Using r2SCAN in VASP 6.6.1, we calculate the estimated Vickers hardness of 9 crystals that contain silicon one after another until one reaches 19.79 GPa within 0.70 GPa.

Earlier calculations provide the mean nearest-neighbour distance for every candidate, as the following table shows.

| candidate | mean nearest-neighbour distance (Å) |
|---|---|
| SiC3 (Imm2) | 1.63 |
| Si3Ge (Cmcm) | 2.36 |
| Si2Sn (P3m1) | 2.47 |
| Si7Ge (P-43m) | 2.36 |
| Si5Sn (P3m1) | 2.39 |
| SiGe4Sn3 (P-43m) | 2.52 |
| Si3C (P3m1) | 2.03 |
| SiGe3C4 (P-43m) | 1.93 |
| Si3GeC2 (Cmc2_1) | 1.99 |

For crystals that contain silicon, earlier results link a larger mean nearest-neighbour distance to a lower estimated Vickers hardness in most cases, which directs the search.

1. We start with Si7Ge, whose estimated Vickers hardness comes out at 10.06 GPa.
2. The value falls short of the target, and we choose Si3C, whose mean nearest-neighbour distance is smaller at 2.03 Å. It gives 11.31 GPa.
3. To bring the value up, we select SiGe3C4, whose mean nearest-neighbour distance of 1.93 Å is smaller, and obtain 25.43 GPa.
4. The last two results place the target at a mean nearest-neighbour distance of about 1.97 Å on a straight line. Nearest among the remaining crystals is Si3GeC2 (1.99 Å), which gave 19.60 GPa.

This crystal is the one sought, and the search ends.